# Band gap of CdSnO3 (R-3) as a function of thickness of a film with (0001) faces

The task is to find the thickness of a film with (0001) faces at which CdSnO3 (R-3) has a band gap of 1.73 eV, within 0.03 eV. The runs use PBE in VASP 6.6.1. The atomic positions and cells were relaxed with PBEsol before this step. Runs can be made only at 5, 10, 15 and 20 Å. Settings in between cannot be run.

The search begins at 20 Å, with a result of 1.42 eV. A value that is too low at an end setting leaves one direction open. The search takes that direction. 10 Å gives 1.73 eV. The result is close enough to the target 1.73 eV. No further run is needed.